Sought: the pressure at which the lattice parameter a of NbInS4 (Cmmm) reaches 8.56 Å, within 0.01 Å. This is answered by calculations with CHGNet 0.3.0 in the chgnet package. The available settings are limited to 0, 2, 4, 6 and 8 GPa.

A first run at 2 GPa gives 8.51 Å. So far the result is too low. It is known that pressure usually shortens the lattice parameters. The next setting was therefore 0 GPa, which gave 8.55 Å. This is close enough to the target. The search was completed in two runs.